**Setting the density of Ga2In5As6P (R3m) with the biaxial strain in the (0001) plane: a worked example**

Our task concerns Ga2In5As6P (R3m). We look for the biaxial strain in the (0001) plane at which its density is 5.11 g/cm³, within 0.01 g/cm³. The calculations use SevenNet-0 and run in SevenNet. Keep in mind that only a few settings are available. They are -1.5, -0.75, 0, +0.75 and +1.5 %.

We begin at 0 %. The first run gives 5.16 g/cm³. The current value is too high. Here the physics helps, since stretching a crystal usually lowers its density. The next setting is therefore +1.5 %. It gives 5.07 g/cm³. The last two runs define a straight line. That line hits the target near +0.83 %. We run at +0.75 %, the nearest setting, and obtain 5.11 g/cm³. This result is within the tolerance. No more runs are needed.